Using VASP 6.6.1 with PBEsol, I looked for the biaxial strain in the (0001) plane at which the density of MgZnO2 (R3m) came to 4.323 g/cm³, allowing a deviation of 0.010 g/cm³. Runs were possible at -2.4, -1.2, 0, +1.2 and +2.4 % and at no other settings.

The first run, at 0 %, gave 4.260 g/cm³. With the result too low, I used the fact that stretching a crystal usually lowers its density to pick the side of the next step. −1.2 % gave 4.325 g/cm³. That was within the tolerance of the target, so the search stopped there.